The task is to find which of 12 crystals of space group P-4m2 has a shear modulus of 46.99 GPa, within 4.00 GPa. The shear modulus is calculated for one candidate at a time, with LDA in Quantum ESPRESSO. The table below shows the volume per atom for each candidate. These values come from earlier calculations.

| candidate | volume per atom (Å³) |
|---|---|
| Li2Al2SiGe | 16.81 |
| In2AsP | 25.98 |
| ScInN2 | 14.37 |
| B2PN | 8.44 |
| ZnCd2HgS4 | 22.67 |
| Al2PN | 14.45 |
| GaBP2 | 15.12 |
| GaInAs2 | 24.66 |
| InBN2 | 9.65 |
| AlInAs2 | 24.70 |
| ZrNbO4 | 10.39 |
| Al2AsP | 21.17 |

Among crystals of space group P-4m2, a larger volume per atom mostly goes with a lower shear modulus. Earlier results show this. The choice of candidate follows from it.

1. In2AsP is calculated first. Its shear modulus is 29.83 GPa.
2. Too low. The next pick is GaInAs2, whose volume per atom is smaller, at 24.66 Å³. The result is 33.53 GPa.
3. The last two results suggest, on a straight line, a volume per atom of about 19.86 Å³. The nearest candidate still open is Al2AsP (21.17 Å³). Its result is 44.27 GPa.

That is the crystal looked for. No further candidates are needed.